### Li2O (antifluorite) and biaxial strain in the (111) plane: a step-by-step search for a wanted strain normal to the plane

Here we search for the biaxial strain in the (111) plane that brings the strain normal to the plane of Li2O (antifluorite) to 0.926 %, to within 0.090 %. Each trial is a calculation with PBEsol in VASP. Only -1.6, -0.8, +0.8 and +1.6 % are available as settings for the runs, and any answer must be chosen from among them.

Our first calculation, at +0.8 %, yields −0.446 %.

With a value that is too low, we can use what physics tells us to pick the next setting. In this case a crystal that is stretched in a plane usually gets thinner across it, which points toward −1.6 %, and that setting gives 0.892 %. This is close enough to 0.926 % to count as a match, so no further runs are needed. In total we made two runs.